The search covers 12 crystals that contain titanium and seeks a longitudinal speed of sound of 6.7 km/s, within 0.1 km/s. Each step is one PET-OMAD-S calculation in UPET.

The table lists the known mean atomic mass of each candidate.

```
candidate   structure  mean atomic mass (u)
TiAs        NiAs type                    61
ZrTiMo2Si8         Pm                    46
HfTi4CN4          R3m                    44
YTi3N4          Pm-3m                    36
ZrTiSi2          Pmmm                    49
ZrTiSiGe           Pm                    60
TiTaC2           R-3m                    63
Zr2HfTiN4       P-6m2                    58
TiCu           P4/nmm                    56
ZrTiMoN3         I4mm                    46
TiAlN           I-4m2                    30
Ti4MoN5          R-3m                    36
```

Earlier results for crystals that contain titanium show that those with a higher mean atomic mass mostly have a lower longitudinal speed of sound. This guides the choice.

The first candidate is TiAs. Its longitudinal speed of sound comes out as 5.6 km/s. The value falls short of the target, so the choice moves to a lower mean atomic mass. ZrTiSi2 (49 u) gives 6.1 km/s. To raise the result, the next crystal has a lower mean atomic mass: HfTi4CN4, 44 u, giving 8.0 km/s. The result is above the target. A higher mean atomic mass is needed, so ZrTiMo2Si8 (46 u) comes next and gives 6.7 km/s. The search is over: this is the crystal sought. Total: four runs.